Among 15 films with (0001) faces, we looked for one with an ionisation energy of 6.565 eV, within 0.200 eV. The ionisation energy was calculated with PBEsol in GPAW 26.7.0, candidate by candidate. The table shows the mean nearest-neighbour distance of the candidates, as found in earlier calculations.

```
candidate       crystal structure                               film  mean nearest-neighbour distance (Å)
In2O3(0001)                  R-3c                              4.8 Å                                2.028
Na3P(0001)               P6_3/mmc                             17.5 Å                                2.876
Ge4F(0001)                      –   13 Å, H-capped, F at the surface                                2.175
Lu2S3(0001)                  R-3c                              6.0 Å                                2.496
SnO2(0001)                 P3_221                              8.3 Å                                1.950
Al2S3(0001)                  R-3c                              8.2 Å                                2.363
NaMo3Se3(0001)             P6_3/m                              8.9 Å                                2.619
SrCd2As2(0001)              P-3m1                              7.3 Å                                2.734
Ga2Se3(0001)               P6_122                              6.4 Å                                2.396
Ge4Cl(0001)                     –  13 Å, H-capped, Cl at the surface                                2.339
Na3Bi(0001)              P6_3/mmc                             14.4 Å                                3.149
Si4Cl(0001)                     –  13 Å, H-capped, Cl at the surface                                2.236
CdSnO3(0001)                  R-3                             20.0 Å                                2.084
Ge3N4(0001)                P6_3/m                              4.6 Å                                1.804
Bi(0001)                     R-3m                              3.9 Å                                3.074
```

We relied on a trend seen in films with (0001) faces. Where the mean nearest-neighbour distance was larger, the ionisation energy was mostly lower. The next candidate was picked on that basis.

A first calculation on Ge4Cl(0001) gave an ionisation energy of 5.811 eV.

The value fell short, so we moved to a smaller mean nearest-neighbour distance. CdSnO3(0001), at 2.084 Å, gave 6.425 eV.

That result lay within the tolerance. This was the crystal looked for, found after two runs.